For SrNb3C6 (R3m) I look for the share of Nb replaced by Ta that brings the formation energy to 0.0901 eV/atom, give or take 0.0020 eV/atom, using PBE in the unnamed plane-wave code. Runs are possible at 0, 33.3, 66.7 and 100 % only, so I have to work with those points.

At 33.3 % the first run gives 0.0950 eV/atom. That is too high, and one run does not tell me which way to move, so I try 100 % next. It gives 0.1170 eV/atom.

The value moved away from the target, so I switch to the other side, 0 %, and get 0.0858 eV/atom. No setting reaches 0.0901 eV/atom within the tolerance. The neighbouring settings 0 % and 33.3 % give results on either side of it, but neither is close enough. The closest is 0 %, at 0.0858 eV/atom. A straight line between the two results reaches 0.0901 eV/atom at about 16 %.